**Selecting one of the crystals of three elements by its effective electron mass**

Which of 14 crystals of three elements has an effective electron mass of 0.37 mₑ, within 0.01 mₑ? The effective electron mass is calculated for one candidate at a time with PBEsol in VASP 6.6.1.

Before the search starts, the minimum direct gap of the candidates is already available from earlier calculations. The values are collected here.

| candidate | minimum direct gap (eV) |
|---|---|
| Mg3Ge2O7 (Cmc2_1) | 3.29 |
| Al5GaN6 (R3) | 3.69 |
| ScGa3N4 (Pm) | 2.24 |
| CaCdF4 (P4/mmm) | 4.28 |
| LiScO2 (I4_1/amd) | 3.87 |
| BaSb2O6 (P-31m) | 3.18 |
| NaLiSe2 (P6_3/mmc) | 0.48 |
| K3LaCl6 (Fm-3m) | 4.49 |
| TaAgO3 (R-3c) | 1.82 |
| Zn3Cd2Te5 (R3m) | 0.76 |
| SrZnO2 (R-3m) | 2.95 |
| Sc2TeS2 (Immm) | 1.07 |
| SrMgS2 (R-3m) | 3.06 |
| In2SnO5 (Pnma) | 0.97 |

Among crystals of three elements, a larger minimum direct gap has mostly gone together with a larger effective electron mass in earlier results. The search uses this as a guide.

Starting with CaCdF4, the calculated effective electron mass is 0.50 mₑ. Since the value is too high, the next crystal should have a smaller minimum direct gap. The choice is Mg3Ge2O7, at 3.29 eV, and it yields 0.37 mₑ. The deviation is within the tolerance. The crystal sought has therefore been found after two runs.